Which of 14 crystals of space group P-6m2 has a Debye temperature of 159.23 K, within 20.00 K? The Debye temperature is calculated for one candidate at a time with PBEsol in VASP. Values of the mean nearest-neighbour distance from earlier calculations are given for each candidate in the table below.

| candidate | mean nearest-neighbour distance (Å) |
|---|---|
| TiNb2CN2 | 2.1878 |
| CuIr3 | 2.6488 |
| Sc2InCuO4 | 2.0172 |
| CuRu3 | 2.5990 |
| Sn2SbBr | 3.0971 |
| RhRu3 | 2.6222 |
| CaScGeH | 2.3665 |
| NbW2CN2 | 2.1859 |
| NbMo2CN2 | 2.1793 |
| Al3Ru3W2 | 2.6564 |
| Y4As2Se3 | 2.8028 |
| GaAg2Au | 2.7878 |
| ScGaIn2O6 | 2.0342 |
| Zr2HfNbN4 | 2.2302 |

For crystals of space group P-6m2, earlier calculations indicate that the Debye temperature is mostly lower where the mean nearest-neighbour distance is larger. The selection of candidates follows this trend. The search begins with Zr2HfNbN4, which gives 615.86 K. With the result above the target, Sn2SbBr follows, having a mean nearest-neighbour distance of 3.0971 Å, which is larger. Its result is 171.25 K. The result falls within the tolerance of the target, so this is the crystal being sought.